At what biaxial strain in the (001) plane does the density of Ti5NiSi2B (Amm2) reach 4.96 g/cm³, within 0.01 g/cm³? Calculations with PBEsol in GPAW answer this. We may pick from -1, 0, +1 and +2 %. No other setting can be run.

Run one is at +1 %. It yields 4.94 g/cm³. We know that stretching a crystal usually lowers its density. The current value is too low. This points to 0 % as the next setting. The result is 5.00 g/cm³. So no available setting works. The neighbours 0 % and +1 % bracket 4.96 g/cm³, but both results fall outside the tolerance. +1 % is closest, with 4.94 g/cm³. A straight line through the two results meets the target at roughly +0.7 %.